The aim is to find, among 10 crystals of three elements, one whose elastic constant C33 equals 269.70 GPa within 10.00 GPa. Candidates are calculated one at a time with PET-OMAD-S, using UPET 0.3.1.

Values of mean nearest-neighbour distance for all candidates, known from earlier calculations, are collected in the table below.

```
candidate	structure	mean nearest-neighbour distance (Å)
MgZnO2	R-3m	2.1123
CsBiS2	R-3m	2.9873
Al2SbP	P-4m2	2.4687
GaAgSe2	I-42d	2.4700
Ga6PN5	P3m1	1.9757
LaCdGe	P6_3mc	2.8151
Al2InAs3	P3m1	2.4827
Ga3SbP2	P3m1	2.3947
W3Mo5N8	P-3m1	2.1462
LuH2Cl	P6/mmm	2.2226
```

Earlier results for crystals of three elements show that those with a larger mean nearest-neighbour distance mostly have a lower elastic constant C33. This guides the choice of candidates. For Al2SbP, the first candidate, the elastic constant C33 comes out as 95.70 GPa. Being below the target, the result calls for a smaller mean nearest-neighbour distance. The next candidate, W3Mo5N8 at 2.1462 Å, gives 678.35 GPa. From the last two results, a linear estimate suggests a mean nearest-neighbour distance of about 2.3724 Å. Among the remaining crystals, Ga3SbP2 (2.3947 Å) is closest, and its value is 137.62 GPa. The linear estimate from the last two results places the target near a mean nearest-neighbour distance of 2.3340 Å. The closest remaining candidate is LuH2Cl, at 2.2226 Å, which yields 268.34 GPa. The search is thus complete after four runs, with this crystal as the result.